**Biaxial strain in the (0001) plane as a means of setting the maximum zone-centre phonon frequency without LO shift of AlGa2As3 (P3m1)**

Using UPET at the PET-OMAD-S+D3(BJ) level, we search for the biaxial strain in the (0001) plane at which AlGa2As3 (P3m1) attains a maximum zone-centre phonon frequency without LO shift of 376 cm⁻¹, to within 1 cm⁻¹. The search is restricted to the discrete settings -1.5, 0, +1.5 and +3 %.

The search begins at +1.5 %, where the value is 365 cm⁻¹. The value so far is below the target. To establish the direction of change, a second run is made at 0 %, returning 370 cm⁻¹. From a linear estimate through the last two points, the target should lie at roughly -1.8 %. At -1.5 %, the closest available setting, we obtain 376 cm⁻¹. The result agrees with 376 cm⁻¹ to within the tolerance, so the search ends here, after three runs in total.